Aim: the biaxial strain in the (0001) plane that brings the volume per atom of WTeS (P-3m1) to 19.635 Å³, within 0.030 Å³. Method: LDA in GPAW 26.7.0. The protocol allows runs at -2.25, -1.5, -0.75 and 0 % and at no other settings.

My first calculation is at 0 %, with a result of 20.351 Å³. The result so far is too high. Since stretching a crystal usually gives it more volume, I move to -1.5 %, which gives 19.885 Å³. I estimate the target at about -2.30 % with a straight line through the previous two runs. Running at -2.25 %, the nearest setting, I obtain 19.652 Å³. This is within the tolerance, so I stop here.